### Finding the pressure that gives Sc2InN3 (Immm) the wanted volume per atom

The goal is a volume per atom of 12.05 Å³ for Sc2InN3 (Immm), within 0.02 Å³. We change the pressure and calculate the volume per atom with PBE, using VASP. The available settings are 0, 2, 4 and 6 GPa. No other values can be used.

Run 1 is at 6 GPa. We get 11.69 Å³. The value so far is too low. Since pressure lowers the volume per atom, we move to 2 GPa. It gives 11.92 Å³. A linear estimate from the last two runs gives about -0.3 GPa. The nearest setting available is 0 GPa. There we get 12.05 Å³. We are close enough to 12.05 Å³ now, so we stop. In total we made three runs.